Which of 11 cerium-doped crystals has a change in volume per atom of 2.99 %, within 0.20 %, is determined by calculating the change in volume per atom for one candidate at a time with PBEsol in the unnamed plane-wave code.

Earlier calculations give the distance to the site's neighbours of every candidate, as listed in the following table.

| candidate | crystal structure | defect | mean distance to neighbours (Å) |
|---|---|---|---|
| CaB3C3 | R3m | Ce-doped, cell of 28 atoms | 2.7014 |
| In2O3 | Ia-3 | Ce-doped, cell of 40 atoms | 2.2637 |
| SiGe5N8 | Pm | Ce-doped, cell of 28 atoms | 2.1448 |
| AlGaO3 | R32 | Ce-doped, cell of 40 atoms | 2.3156 |
| Si3Ge3N8 | Pm | Ce-doped, cell of 28 atoms | 2.1097 |
| Sn3N4 | P31c | Ce-doped, cell of 28 atoms | 2.1946 |
| Si3N4 | I-43d | Ce-doped, cell of 56 atoms | 2.1528 |
| LaAuPb | P6_3mc | Ce-doped, cell of 24 atoms | 3.4689 |
| YRu2Si2 | I4/mmm | Ce-doped, cell of 25 atoms | 3.2083 |
| Si2GeN4 | Pm | Ce-doped, cell of 42 atoms | 2.1496 |
| LaMnSi2 | Cmcm | Ce-doped, −1% biaxial strain in the (010) plane, cell of 32 atoms | 3.1331 |

The choice is guided by earlier results for cerium-doped crystals, in which a larger distance to the site's neighbours mostly came with a smaller change in volume per atom. The search starts with Ce-doped Sn3N4, which gives 1.87 %. With the result too low, Ce-doped Si3Ge3N8 is calculated next, as its distance to the site's neighbours of 2.1097 Å is smaller. The value obtained is 6.88 %. The last two results, joined by a straight line, point to a distance to the site's neighbours of about 2.1756 Å. The candidate Ce-doped Si3N4, with 2.1528 Å, lies closest and gives 3.05 %. The crystal sought is thereby found, and no further candidates are examined.